The question was at which pressure the minimum direct gap of AlB7N8 (P-6m2) would be 2.04 eV, with a tolerance of 0.03 eV. It was answered by runs with PBE+D3(BJ) in Quantum ESPRESSO 7.5. Only the settings 0, 1.5, 3 and 6 GPa were open to calculation.

A first calculation at 0 GPa yielded 2.70 eV. At the outermost setting, the first run had returned a value above the target. The search continued on the one remaining side with 3 GPa, which gave 2.31 eV. A linear estimate from the last two runs gave about 5.1 GPa, and the calculation was therefore made at 6 GPa, the nearest setting, yielding 2.06 eV. The target of 2.04 eV was thereby met within the tolerance, and the search ended after three runs.